## Searching crystals that contain zinc for a target band gap

Among 8 crystals that contain zinc, I look for a band gap of 1.284 eV within 0.060 eV. Each candidate is calculated in turn with PBEsol in VASP. The mean nearest-neighbour distance of each candidate is known from earlier calculations and is listed in the table below.

| candidate | structure | mean nearest-neighbour distance (Å) |
|---|---|---|
| Zr2ZnPbS6 | Pmm2 | 2.400 |
| ZnS | zinc blende | 2.320 |
| Mg10ZnAs | Amm2 | 2.990 |
| MgZnF4 | Cmmm | 1.998 |
| Zn7SeS6 | Imm2 | 2.327 |
| Zn3HgTe4 | Amm2 | 2.652 |
| Mg5Zn3TeSeS6 | Cm | 2.400 |
| Zn2GeSnP4 | I-4 | 2.367 |

Earlier results for crystals that contain zinc show that those with a larger mean nearest-neighbour distance mostly have a smaller band gap. I use this trend to guide the choice of the next candidate.

I start with ZnS, whose band gap comes out as 2.087 eV.

Too high. A crystal with a larger mean nearest-neighbour distance comes next, namely Zr2ZnPbS6 at 2.400 Å, which gives 1.278 eV.

The value agrees with 1.284 eV within the tolerance, so this crystal is the answer to the search.